**Screening crystals that contain silicon for a wanted minimum direct gap**

Which of these 14 crystals that contain silicon reaches a minimum direct gap of 3.0 eV (within 0.2 eV)? We check one candidate after another with HSE06@PBE calculations in GPAW. We relaxed the structures with PBE first and then ran the calculations on them. Here are the candidates with their known mean atomic mass:

| candidate | structure | mean atomic mass (u) |
|---|---|---|
| ZrSiGe3SnN8 | Pm | 41 |
| Si3SnO8 | P3m1 | 28 |
| Si2As2O | Cmc2_1 | 44 |
| SiGeSn2O8 | C2/m | 39 |
| Cs2SiF6 | Fm-3m | 45 |
| SiC2 | P3m1 | 17 |
| SiSn | R-3m | 73 |
| Si5P6O25 | R-3 | 20 |
| Zr2SiGeO8 | I-4 | 34 |
| Cd4SiSnO8 | F-43m | 52 |
| ZnSiO3 | C2/m | 28 |
| SiO2 | Pna2_1 | 20 |
| SiSn2PbO8 | C2 | 50 |
| Zr5SiN8 | I-4 | 43 |

Among crystals that contain silicon, a higher mean atomic mass has mostly gone together with a smaller minimum direct gap in earlier results, which helps guide the choice here.

We start with Si3SnO8, which gives 5.0 eV. That is too high. The next candidate, ZrSiGe3SnN8, has a higher mean atomic mass (41 u) and gives 2.6 eV. A linear estimate from the last two results points to a mean atomic mass of roughly 39 u. The closest remaining candidate is SiGeSn2O8, at 39 u, which gives 2.9 eV. This is close enough to the target of 3.0 eV, so the search ends with this crystal after three runs.